Using RPBE in SIESTA, I vary the pressure until the volume per atom of W2MoO9 (Cmmm) is 15.226 Å³ to within 0.040 Å³. Runs are possible at 0, 2.5, 5, 7.5 and 10 GPa and at no other setting.

I started at 0 GPa and got 15.475 Å³. The current value is too high, and pressure lowers the volume per atom. That points me to 2.5 GPa, which came out at 15.247 Å³. Good enough: the result is within tolerance, and I made two runs in total.